## The band gap of ZnSiN2 (R3m) as a function of biaxial strain in the (0001) plane

We look for the biaxial strain in the (0001) plane that brings the band gap of ZnSiN2 (R3m) to 0.69 eV, to within 0.01 eV, calculating with PBE+D3(BJ) in VASP. The settings available for the runs were -1.5, -0.75, 0, +0.75 and +1.5 %, and no others.

Starting with +0.75 %, we get 0.63 eV. That is too low, and one run does not tell us which way to go, so a second run follows at 0 %. It gives 0.69 eV. That is close enough to the target of 0.69 eV, and the search stops after two runs.